### A search for a set change in volume per atom across point defects in crystals that contain selenium

Among 12 point defects in crystals that contain selenium, we look for one whose change in volume per atom equals −2.884 % within 0.300 %. Tblite calculates the change in volume per atom at the GFN1-xTB level for one candidate at a time. Earlier calculations supply the distance to the site's neighbours for every candidate. The table collects these values.

| candidate | crystal structure | defect | mean distance to neighbours (Å) |
|---|---|---|---|
| Mo4SeS7 | Cm | 7.14% Cl | 2.83 |
| WMo3Se8 | Pmm2 | Ta-doped, cell of 24 atoms | 2.55 |
| Mo3SeS5 | Cm | 10% Cl | 2.82 |
| WSe2 | P6_3/mmc | As-doped, cell of 24 atoms | 2.52 |
| WMo3Se7S | P3m1 | Bi-doped, cell of 36 atoms | 3.05 |
| W4Se3S5 | P3m1 | Mo-doped, cell of 36 atoms | 2.49 |
| PtSe2 | CdI2 type | Sn-doped, +2.4% biaxial strain in the (0001) plane, cell of 27 atoms | 2.76 |
| Mo4Se5S3 | P3m1 | Sb-doped, cell of 36 atoms | 2.83 |
| W3MoSe4S4 | P-6m2 | As-doped, cell of 36 atoms | 2.61 |
| WMo2Se3S3 | Cm | 11.1% P | 2.48 |
| Ti3SeS2 | P-6m2 | 16.7% V | 2.42 |
| W3SeS5 | Cm | Nb-doped, cell of 27 atoms | 2.44 |

The choice draws on earlier results for point defects in crystals that contain selenium: where the distance to the site's neighbours is larger, the change in volume per atom is mostly larger as well.

1. We start with Bi-doped WMo3Se7S, which gives 0.249 %.
2. Above target. Next comes Mo3SeS5 with 10% Cl, with a smaller distance to the site's neighbours (2.82 Å), and the result is 3.339 %.
3. Contrary to the guiding rule, Mo3SeS5 with 10% Cl lands further from the target. The distance to the site's neighbours does not decide the outcome alone, and we go on. To bring the value down, we pick a crystal with a smaller distance to the site's neighbours, Ti3SeS2 with 16.7% V at 2.42 Å. It gives −4.962 %.
4. The linear estimate from the last two results points to a distance to the site's neighbours near 2.52 Å. We take As-doped WSe2 (2.52 Å), the nearest of those left, and get −3.039 %.

That result matches the target within the tolerance, and this crystal is the one the search looks for.